# Search over strain along [1-100] under uniaxial stress for a target uniaxial stress in AlCu (WC type)

We asked at which strain along [1-100] under uniaxial stress the uniaxial stress of AlCu (WC type) reaches -1.3 GPa, to within 0.3 GPa, and answered this with r2SCAN calculations in VASP 6.6.1. Only the settings -2, -1, +1 and +2 % are accessible in these calculations.

We started at -2 %, which gives -3.2 GPa. Our value is too low. We know that more stretching needs more tensile stress, so the next setting to try is -1 %, and it yields -1.3 GPa. This is within the tolerance of the target, and the search ends here.